### HfSiC2 (P6_3mc): the pressure needed for a wanted maximum zone-centre phonon frequency without LO shift

At which pressure does the maximum zone-centre phonon frequency without LO shift of HfSiC2 (P6_3mc) reach 849 cm⁻¹, within 2 cm⁻¹? I answer this with PBEsol calculations in VASP. The settings I can compute are limited to 0, 2.5, 5, 7.5 and 10 GPa.

The first run, at 0 GPa, gives 838 cm⁻¹.

My first run used the setting at one end of the range, and its result came out too low. That leaves only settings on one side, so I ran 2.5 GPa next, which gives 850 cm⁻¹.

This meets the target within the tolerance, which ends the search after two runs.

Exactly 849 cm⁻¹ would lie at roughly 2.29 GPa, interpolating between runs.